On the biaxial strain in the (10-10) plane required for a given volume per atom in Mo2C (CdI2 type)

Using the unnamed code and HSE06, a series of runs was performed on Mo2C (CdI2 type) to locate the biaxial strain in the (10-10) plane at which its volume per atom equals 12.13 Å³ within 0.03 Å³. Runs can be carried out at -1.5, -0.75, 0, +0.75 and +1.5 % and at no other settings.

The search begins at 0 %, where the result is 12.25 Å³. The result up to this point is too high. Given that stretching a crystal usually gives it more volume, the setting -0.75 % is taken next, and it gives 12.12 Å³. This agrees with the target of 12.13 Å³ within the tolerance, and the search ends after two runs. By interpolation between the calculated points, the value 12.13 Å³ corresponds to approximately -0.692 %.